# How a crystal with a target band gap is picked out from crystals of space group P1

Here it is shown how one of 15 crystals of space group P1 can be found with a band gap within 0.100 eV of 1.215 eV. Each calculation is made with PBEsol in GPAW 26.7.0 and covers a single candidate. Before the search is started, the mean atomic mass is known for every candidate, as shown below.

```
candidate	mean atomic mass (u)
Na2CaZrO4	30.16
Al5InAs3P3	47.28
CrWMo2O12	38.73
AlGa3TeSeS2	63.36
ZrZnCu2Se3S	69.08
Be2SiGeAs2P2	41.32
TeSe5	87.08
HfSiGe2N4O2	43.99
Ga4TeSe2S3	66.06
KCrSbAsS7	46.56
Mg3ZnHg2Se6	84.44
Zn4PC4N7	27.41
Al3In2BN6	33.79
GaInSb2	107.02
Al3Pd2Pt2Ge	94.57
```

For crystals of space group P1, the mean atomic mass and the band gap have mostly moved in opposite directions in earlier results: a higher mean atomic mass went with a smaller band gap. The next candidate is chosen on this basis.

1. To begin with, the band gap of Al3Pd2Pt2Ge is calculated. It is 0.000 eV.
2. The value is too low. The next candidate is therefore Ga4TeSe2S3, whose mean atomic mass of 66.06 u is lower, and 0.951 eV is found for it.
3. A straight line through the last two results puts the target at a mean atomic mass of about 58.15 u. Of the remaining candidates, AlGa3TeSeS2 comes nearest, with 63.36 u, and gives 1.284 eV.

This crystal is therefore the one that was looked for, and the search is complete.